Using GPAW and PBEsol, we look for the share of Mn replaced by V at which the calculated lattice parameter c of Mn2InB2 (Cmmm) equals 3.08 Å, allowing a deviation of 0.01 Å. The set of possible settings is fixed: runs can be made at 0, 25, 50 and 100 %, but not at any other value.

As a starting point we take 0 %, and the result is 2.87 Å. Run one took an extreme setting and fell short. Settings on one side are all that is left. Trying 25 % gives 2.93 Å.

Fitting a straight line through the last two runs, we expect the target at about 87 %, so the next run is at 100 %, the nearest possible setting. It gives 3.08 Å. This meets the target of 3.08 Å within the tolerance, and the search is complete.